To find which of 8 crystals that contain zinc reaches an effective electron mass of 0.16 mₑ within 0.01 mₑ, calculations with HISS in the unnamed code are made candidate by candidate.

The band gap of each candidate is known from earlier calculations and is listed below.

```
candidate      structure  band gap (eV)
ZnS             wurtzite          4.000
ZnAlCuSe3             Cm          2.319
ZnCd3Te4            P3m1          1.951
NaZn2AlTe4         I-42m          2.490
Zn3In3AsP2Te3         Cm          1.592
Zn2AlAgTe4         I-42m          2.422
TiZn2GeO6             R3          5.240
HfZn2SiO6             R3          6.560
```

For crystals that contain zinc, earlier results indicate that the effective electron mass is mostly larger where the band gap is larger. The search uses this as a guide.

To begin with, Zn2AlAgTe4 is calculated and yields 0.14 mₑ. That is too low, so a crystal with a larger band gap comes next: ZnS, whose band gap is 4.000 eV. It gives 0.21 mₑ. Taking a straight line through the last two results, a band gap of about 2.873 eV should meet the target. This makes NaZn2AlTe4, at 2.490 eV, the next choice, and it gives 0.16 mₑ. Since this is within the tolerance of the target value, this crystal is the one that was looked for, found after three runs.